# Setting the pressure for a given lattice parameter c of YCuSO (Pmm2)

For YCuSO (Pmm2), the pressure is to be found at which the lattice parameter c comes to 3.7577 Å, with a tolerance of 0.0200 Å. The runs are done with PBEsol in GPAW. No settings other than 0, 5, 10, 15 and 20 GPa are accessible for the runs.

A starting run at 0 GPa yields 4.0972 Å. It is known that pressure usually shortens the lattice parameters. With the current value too high, the search was therefore moved to 10 GPa, which gave 3.8925 Å.

The linear estimate from the last two runs is about 16.6 GPa. At 15 GPa, the closest setting available, 3.8136 Å is obtained. The last two runs are joined by a straight line, which meets the target at about 18.5 GPa. The nearest setting, 20 GPa, gives 3.7487 Å. The target of 3.7577 Å is reached within the tolerance. No further settings were tried.